We search 15 crystals that contain scandium for one whose minimum direct gap equals 0.6 eV within 0.1 eV. Each candidate requires a calculation with MS2, carried out in GPAW 26.7.0. The geometries entering these calculations come from an earlier relaxation with PBEsol. The mean atomic mass is already known for each candidate and is listed below.

| candidate | structure | mean atomic mass (u) |
|---|---|---|
| LaScO3 | P3m1 | 46.37 |
| Y4ScInN6 | P-6m2 | 49.95 |
| ScInO3 | P3m1 | 41.55 |
| YSc2In3N6 | C2/m | 50.61 |
| ScNiBi | half-Heusler | 104.21 |
| MgScSe2I | I-4m2 | 70.82 |
| KScTi2O6 | P4/mmm | 27.58 |
| ScInSiSnO7 | P1 | 38.05 |
| Sc2O3 | P-3m1 | 27.58 |
| ScInN2 | Pm | 46.95 |
| YScN2 | P4/mmm | 40.47 |
| ScGaN2 | R-3m | 35.67 |
| Sc2TeSe2 | I-4m2 | 75.09 |
| ScAlGaN3 | P3m1 | 30.61 |
| LiScS2 | R-3m | 29.00 |

Earlier results for crystals that contain scandium show that those with a higher mean atomic mass mostly have a smaller minimum direct gap. This guides the choice of the next candidate.

Starting with Y4ScInN6, the minimum direct gap is found to be 1.1 eV. Since the value lies above the target, YSc2In3N6 follows, with its higher mean atomic mass of 50.61 u. It yields 0.6 eV. The result falls within the tolerance, and the search among the crystals stops here after two runs.